Finding the pressure that gives Al2PN (P-6m2) a chosen density

Problem: find the pressure for which the calculated density of Al2PN (P-6m2) lies within 0.01 g/cm³ of 2.73 g/cm³. Method: PBE+D3(BJ), in VASP. Only the following settings are available for runs: 0, 2, 4 and 6 GPa.

Starting at 0 GPa, we find 2.57 g/cm³.

At this stage the value is too low. Physics helps with the next step: pressure raises the density. We therefore choose 4 GPa, which gives 2.73 g/cm³. The value falls within the tolerance, so no further runs are needed. In all, the search took two runs.